An electron affinity of 4.93 eV, within 0.06 eV, is sought among 14 sheets that contain selenium. The electron affinity of each candidate is obtained separately from an HSE06@PBE calculation in GPAW. The crystal structures used here had been relaxed beforehand with PBE+D3(BJ). Earlier calculations have already provided the band gap of every candidate, summarised in the table that follows.

\begin{tabular}{lrr}
\hline
candidate & form & band gap (eV) \\
\hline
SnSe2 & turned 180°, Se over Se & 1.21 \\
Bi2Se2S & 2 layers & 0.88 \\
MoSe2 & 2 layers & 1.60 \\
GaIn2Se2S & single layer & 2.32 \\
ZrHfSe4 & 2 layers & 1.10 \\
WMo2Se2S4 & single layer & 2.29 \\
ZrSeS & single layer & 1.51 \\
ZrHf3Se7S & single layer & 1.31 \\
Hf4Se5S3 & single layer & 1.47 \\
Bi4TeSe5 & single layer & 1.42 \\
GaIn3Se3S & 2 layers & 1.74 \\
GeSn2Se6 & 3 layers & 0.90 \\
AlGaIn2Se6 & single layer & 1.92 \\
HfSnSe4 & 2 layers & 1.23 \\
\hline
\end{tabular}

Among sheets that contain selenium, a larger band gap has generally gone together with a smaller electron affinity in earlier results, which helps to decide which candidate to try. The search opens with GaIn2Se2S, for which the result is 4.16 eV. Since the result lies below the target, the next candidate should have a smaller band gap. The crystal GaIn3Se3S, with 1.74 eV, gives 4.34 eV. As the result is too low, the search moves to a smaller band gap and takes HfSnSe4 (1.23 eV), which comes out at 4.96 eV. The result lies within the allowed deviation from the target, and this crystal ends the search.